Goal: find the share of Ge replaced by Si that brings the density of TiNiGe (Pnma) to 6.845 g/cm³, give or take 0.070 g/cm³. Method: PBE, code: VASP 6.6.1. Runs are possible only at 0, 25, 50, 75 and 100 %.

At 100 % the result is 5.634 g/cm³. With the first run at an end of the range and its value too low, there is just one side left to search. Next in line is 75 %, giving 6.008 g/cm³. Drawing a straight line through the last two points puts the target near 19 %. So we go to 25 %, which gives 6.721 g/cm³. Since the last step fell short, the next setting is 0 %, beyond it. It yields 7.062 g/cm³. Between the neighbouring settings 0 % and 25 % the result passes through 6.845 g/cm³, but neither run lands within the tolerance. The nearest is 25 % with 6.721 g/cm³. A straight line between the two results puts the crossing at about 16 %. No setting is found.